We look for a density of 7.22 g/cm³, to within 0.20 g/cm³, among 13 crystals that contain hafnium, calculating the candidates one by one with PBEsol in the unnamed code. The table below lists the known mean atomic mass of each candidate.

| candidate | structure | mean atomic mass (u) |
|---|---|---|
| ZrHfCr2C2N2 | P3m1 | 53.22 |
| HfNb2C | P6_3/mmc | 94.08 |
| HfTiIr2Si4 | Pm | 90.39 |
| HfPt3 | P6_3/mmc | 190.93 |
| ZrHf3Pb8 | Cm | 190.36 |
| ZrHfCu | I4mm | 111.09 |
| HfTiWC2 | R3m | 86.84 |
| Zr3HfO8 | C222 | 48.35 |
| Zr2Hf2CN3 | R3m | 74.18 |
| Hf2SiGeO8 | Cmm2 | 48.81 |
| ZrHfO4 | P-42_1m | 55.62 |
| ZrHf2TaN4 | I-4m2 | 85.65 |
| HfTi2MoN4 | P4mm | 53.28 |

For crystals that contain hafnium, earlier results suggest that the density is mostly higher where the mean atomic mass is higher. We let this guide the search.

Starting with Zr3HfO8, we get 5.68 g/cm³.

To bring the result up, we choose Zr2Hf2CN3, whose mean atomic mass is higher at 74.18 u. The calculation gives 10.41 g/cm³.

A linear estimate from the last two results places the target near a mean atomic mass of 56.76 u. The closest remaining candidate is ZrHfO4, at 55.62 u, which gives 7.33 g/cm³.

Its value matches the target of 7.22 g/cm³ within the tolerance, so this is the crystal the search was meant to find.